Target: a density of 5.219 g/cm³ for Ga4Te2SeS (P3m1), within 0.010 g/cm³, to be reached by adjusting the biaxial strain in the (0001) plane. Runs use PBE+D3(BJ) in the unnamed code. Possible settings: -2.4, -1.2, 0, +1.2 and +2.4 % only.

First run at 0 % gives 5.063 g/cm³.

Stretching a crystal usually lowers its density. With the current value too low, that points to -2.4 %, which gives 5.223 g/cm³. Close enough to 5.219 g/cm³, and the search stops here.